Selection from crystals that contain ruthenium by density of states near the Fermi level

Among 16 crystals that contain ruthenium, a crystal with a density of states near the Fermi level of 0.879 states/eV per atom within 0.040 states/eV per atom is sought. The candidates are calculated one after another with BLYP in SIESTA. Prior to these calculations, the structures were relaxed with PBE. The table below lists the known mean atomic mass of each candidate.

| candidate | structure | mean atomic mass (u) |
|---|---|---|
| Co2NiRuSi4 | R-3m | 48.75 |
| TiCo2RuSi4 | R-3m | 47.39 |
| AlRuN | P4/nmm | 47.35 |
| Co2PtRuSi4 | R-3m | 65.79 |
| Co2PdRuGe2 | P-6m2 | 78.44 |
| GaRu3 | P6_3/mmc | 93.23 |
| VRuO4 | Cmmm | 36.00 |
| CoRuMo2Si2 | Pmmm | 68.01 |
| PtRu2 | Immm | 132.41 |
| NbRuN2 | P3m1 | 55.50 |
| CaLaRu2O6 | Fm-3m | 47.71 |
| KLaRu2Se6 | P4/mmm | 85.40 |
| NbRuO4 | Cmmm | 43.00 |
| NiRu | P4/mmm | 79.88 |
| Zr3Ru2WSi3 | Amm2 | 82.66 |
| Sr2RuSnO6 | I4/m | 49.10 |

Among crystals that contain ruthenium, a higher mean atomic mass has been found in earlier results to go mostly with a higher density of states near the Fermi level, and the selection was guided accordingly.

1. A value of 0.667 states/eV per atom is found for the first candidate, CoRuMo2Si2.
2. The value is too low, and Zr3Ru2WSi3, having a higher mean atomic mass of 82.66 u, is therefore examined. It gives 0.395 states/eV per atom.
3. The result for Zr3Ru2WSi3 moved away from the target, contrary to the rule of thumb, so the mean atomic mass alone does not decide the outcome. The search is nevertheless continued. To raise the result, a crystal with a higher mean atomic mass is selected: PtRu2 (132.41 u). Its calculation yields 0.864 states/eV per atom.

This crystal meets the target within the tolerance and is thus the one being looked for.